## Adjusting the pressure to set the lattice parameter a of CaMn2Sb2 (P-3m1)

At which pressure does the lattice parameter a of CaMn2Sb2 (P-3m1) reach 4.40 Å, within 0.01 Å? Calculations with PBE in VASP answer this. For this question the available settings are 0, 2, 4 and 6 GPa, and the answer must be drawn from among them.

Starting at 0 GPa, we find 4.46 Å.

It helps here to recall that pressure usually shortens the lattice parameters. The value obtained so far is too high, so the next run uses 4 GPa, on the side this indicates, and yields 4.34 Å.

A linear estimate from the last two runs places the target near 2.0 GPa. We take the nearest available setting, 2 GPa, and obtain 4.39 Å.

That is within the tolerance, and the search stops here.